Which pressure gives Fe2PO5 (I4_1/amd) the desired density

Target: a density of 4.364 g/cm³ for Fe2PO5 (I4_1/amd), within 0.010 g/cm³. Setting: pressure. Method: r2SCAN in VASP 6.6.1. Calculations are available only at 0, 2.5, 5 and 10 GPa.

We start at 0 GPa. This gives 4.152 g/cm³.

The current result is too low. It is known that pressure raises the density. The search therefore moves to 5 GPa, which gives 4.265 g/cm³.

Drawing a straight line through the last two results points to about 9.4 GPa. At the nearest setting, 10 GPa, the result is 4.369 g/cm³.

The result lies within the tolerance. The search ends after three runs.